**Searching crystals that contain silver for a target elastic constant C12**

We searched 13 crystals that contain silver for an elastic constant C12 of 40.54 GPa (tolerance 4.00 GPa), calculating one candidate after another with PET-OMat-S in UPET 0.3.1. From earlier calculations, the candidates have the following volumes per atom:

```
candidate              volume per atom (Å³)
Cu7Ag2Pt3 (P-4m2)                      13.8
Ag2PdSn (P3m1)                         19.2
Nb2AgRu3 (R-3m)                        16.1
Cd3CoAgRu3 (P4mm)                      16.5
InAgAu4Sn6 (P3m1)                      24.8
LuCo3Ag2 (P6/mmm)                      16.0
In3Ag2Au3Pd4 (P-3m1)                   17.8
AgPO3 (R-3)                            11.0
InAgAu (half-Heusler)                  23.1
LiAlAgAu (F-43m)                       16.2
MnBe3AgAu3 (R3)                        14.0
CoAg2SiTe4 (I-4)                       29.7
AlCoAgIr (F-43m)                       14.2
```

For crystals that contain silver, earlier results show that a larger volume per atom mostly goes with a lower elastic constant C12. The choice of candidate follows this.

First up is In3Ag2Au3Pd4: its elastic constant C12 comes out at 98.31 GPa. Above the target, hence a larger volume per atom: InAgAu4Sn6, with 24.8 Å³, gives 56.64 GPa. A straight line through the last two results puts the target at a volume per atom of about 27.5 Å³. Of those left, CoAg2SiTe4 comes nearest (29.7 Å³), and it gives 38.65 GPa. This crystal matches the target of 40.54 GPa, and the search stops.